Among 10 crystals that contain caesium, a crystal with a band gap of 3.366 eV is sought, within a tolerance of 0.100 eV. Each candidate is calculated in turn, with HSE06@PBE in GPAW. Prior to these calculations, all structures had been relaxed using r2SCAN. The mean atomic mass of each candidate, known beforehand, is given in the table below.

| candidate | structure | mean atomic mass (u) |
|---|---|---|
| Cs2Pd3Se4 | Fmmm | 100 |
| Cs2Se | Fdd2 | 115 |
| Cs3Bi2AsF18 | P-3 | 51 |
| Cs2PtCl6 | Fm-3m | 75 |
| Cs2K3LiTeO2 | P-4m2 | 61 |
| CsAg2Br3 | Cmcm | 98 |
| Cs3BiAs2F18 | P-3 | 46 |
| CsClO3 | Pnma | 43 |
| CsCdBr3 | P6_3/mmc | 97 |
| CsCaBr3 | cubic perovskite | 83 |

In earlier work on crystals that contain caesium, crystals with a higher mean atomic mass have mostly shown a smaller band gap. The next candidate is chosen with this in mind. Starting with CsClO3, the result was 7.321 eV. The result exceeds the target. The next candidate is therefore Cs2Pd3Se4, whose mean atomic mass is higher at 100 u. Its result was 1.797 eV. A linear estimate from the last two results placed the target at a mean atomic mass of about 84 u. The nearest candidate left was CsCaBr3 (83 u), which gave 5.571 eV. The straight line through the two latest results met the target at a mean atomic mass of about 93 u, and CsCdBr3, at 97 u, was the nearest candidate left. It gave 4.006 eV. Drawing a straight line through the previous two results pointed to a mean atomic mass of about 103 u. Among those left, CsAg2Br3 (98 u) was closest. Its result was 3.326 eV. The result matches the target of 3.366 eV, so this is the crystal that was looked for. The search took five runs.